Among 13 crystals of space group Pm we look for a crystal whose Young's modulus is 326.7 GPa to within 10.0 GPa. Each candidate is calculated separately with MACE-MPA-0, using MACE. Earlier calculations have already determined the volume per atom of each candidate. These values are listed here.

```
candidate      volume per atom (Å³)
Si5SnN8                      11.496
TiSi2SnO8                     9.768
Al2Ga2SbAs3                  24.846
CrMoBiSb3                    24.148
ZnCdSn2O4                    16.355
ZrHfTi2S8                    19.285
Si4Sn3C                      22.333
Mn2Fe2CoNiPt2                12.996
Ni2Ru2Si3Ge                  13.356
Ni3PtGe4                     14.579
MgZn3Te2Se2                  27.622
Ta3Nb3C4N2                   12.023
SiGe2SnO8                     9.975
```

For crystals of space group Pm, earlier results suggest that a larger volume per atom usually comes with a lower Young's modulus, so the choice follows that trend.

The calculation for Ta3Nb3C4N2, the first candidate, gives a Young's modulus of 210.6 GPa.

The value is too low. Moving to a smaller volume per atom, we calculate TiSi2SnO8, whose volume per atom is 9.768 Å³, and obtain 332.0 GPa.

With a result this close to 326.7 GPa, this crystal is the one looked for, and the search is complete.